I want to know at what thickness of a film with (110) faces the work function of LiPb (CsCl type) comes to 3.817 eV, within 0.020 eV, and I determine this from r2SCAN calculations run in GPAW 26.7.0. I did not relax the structures in this step. They had been relaxed with PBE beforehand. The settings open to me are 7.6, 12.6, 17.6 and 22.7 Å. Nothing in between can be run.

The first run, at 22.7 Å, gives 3.630 eV.

I began at one end of the available settings. The value was too low, so the only settings left to try were on one side, and I continued with 17.6 Å. It gave 3.669 eV.

Since the change went the right way but fell short, the next setting is 12.6 Å, further along. Result: 3.822 eV.

That meets the target within tolerance. I ended the search after three runs.

Below is a summary of each run mentioned so far, kept in the order they were made.

| thickness (Å) | work function (eV) |
|---|---|
| 22.7 | 3.630 |
| 17.6 | 3.669 |
| 12.6 | 3.822 |